**Exercise: adjusting the thickness of a film with (001) faces to set the band gap of LiGaO2 (I4_1/amd)**

The task is to find the thickness of a film with (001) faces at which LiGaO2 (I4_1/amd) has a band gap of 3.01 eV, within 0.03 eV. The calculations are carried out with HSE06 in VASP. The crystal structures had been relaxed with PBEsol before these calculations were carried out. Calculations can only be run at the following settings: 4.3, 6.4, 8.5 and 10.7 Å.

At 8.5 Å, the first calculation gives 3.16 eV.

The result is above the target. To find which way to go, we make a second run at 6.4 Å, which gives 2.99 eV.

This is within the tolerance, so the search stops here.